Question: at which biaxial strain in its plane does the minimum direct gap of WMoTe4 (single layer) reach 1.20 eV, within 0.01 eV? I answer it with revTPSS calculations in VASP 6.6.1. I did not relax the structures with the method used for these numbers. They were relaxed with PBEsol first. My calculations are restricted to -1.2, 0, +1.2 and +2.4 %, so the answer has to come from those runs.

At +1.2 % the first run gives 1.10 eV.

That is too low, and one run does not tell me which way to move, so I try 0 % next. It gives 1.21 eV.

This is close enough to 1.20 eV, and the search ends.